On the pressure required for a given lattice parameter c of HfTiPb2O6 (P4/mmm)

The aim is to find the pressure at which the lattice parameter c of HfTiPb2O6 (P4/mmm) equals 7.943 Å, within a tolerance of 0.005 Å. The calculations use PBEsol in VASP. The set of settings at which calculations were possible is limited to 0, 2, 4 and 8 GPa.

At 0 GPa, the initial run yields 7.974 Å. At this stage the result is too high. It is known that pressure usually shortens the lattice parameters, and the search therefore moves to 4 GPa. This setting gives 7.920 Å. On a linear estimate from the last two points, the target should be reached at roughly 2.3 GPa. At 2 GPa, the nearest setting available, the calculation gives 7.946 Å. The result is therefore within the tolerance, and the search concludes.